Looking for the right volume per atom among crystals of space group P-3m1

Goal: find, among 13 crystals of space group P-3m1, a crystal with a volume per atom of 13.9 Å³, within 0.5 Å³. We run PET-OMat-S in UPET 0.3.1 on one candidate at a time.

What we do know up front is the mean atomic mass of every candidate:

```
candidate    mean atomic mass (u)
ZnCu5                        63.9
MgHfAg2Se4                   91.8
Cr2Co2SiGe                   53.8
Ti2NbN3                      38.4
Hf4NbCrN6                    78.6
Cr4W3MoN8                    60.5
TiMoN2                       43.0
Cr2TeSe                      77.6
LiHgB2C2                     42.2
CoNiAs2                      66.9
YScInN3                      48.5
Ga2InN3                      49.4
Ba3SrMn4O12                  45.6
```

Earlier results for crystals of space group P-3m1 show that those with a higher mean atomic mass mostly have a larger volume per atom. We can use that to guide the choice.

1. We start with Cr4W3MoN8, and its volume per atom comes out at 9.3 Å³.
2. Too low. Next is Cr2TeSe, whose mean atomic mass is higher at 77.6 u, and it gives 21.4 Å³.
3. A linear estimate from the last two runs points to a mean atomic mass of around 67.0 u. So next is CoNiAs2, at 66.9 u, and the result is 14.0 Å³.

This crystal fits, and the search ends after three runs.